Matching a wanted minimum direct gap across crystals that contain oxygen

The task: find one of 11 crystals that contain oxygen whose minimum direct gap is 4.8 eV, within 0.1 eV. We calculate candidates one by one with PBEsol+D3(BJ) in GPAW. r2SCAN provides the relaxed structures. The calculations here start from them. We already know the mean atomic mass for each candidate:

```json
[
  {"candidate": "Si3GeO8 (C2)", "mean atomic mass (u)": 24},
  {"candidate": "ZnGeO3 (R-3c)", "mean atomic mass (u)": 37},
  {"candidate": "Cu2PbO2 (C2/c)", "mean atomic mass (u)": 73},
  {"candidate": "Mg2GeSnO6 (Cc)", "mean atomic mass (u)": 34},
  {"candidate": "ZnSn2PbO6 (R3)", "mean atomic mass (u)": 61},
  {"candidate": "RbBrO3 (R3m)", "mean atomic mass (u)": 43},
  {"candidate": "MgZn3Cd2O6 (Cm)", "mean atomic mass (u)": 45},
  {"candidate": "ZnSi2SnO6 (C2/c)", "mean atomic mass (u)": 34},
  {"candidate": "Mg2GePbO4 (Cm)", "mean atomic mass (u)": 49},
  {"candidate": "SiGe3O8 (Cmmm)", "mean atomic mass (u)": 31},
  {"candidate": "CdAl2O4 (spinel)", "mean atomic mass (u)": 33}
]
```

For crystals that contain oxygen, earlier results link the two properties: when the mean atomic mass is higher, the minimum direct gap is mostly smaller. We choose candidates with this in mind.

Candidate one is ZnGeO3. The calculation gives 1.4 eV. The value falls short. We choose Si3GeO8, whose mean atomic mass of 24 u is lower. The calculation yields 4.9 eV. This crystal fits the target of 4.8 eV. We end the search here.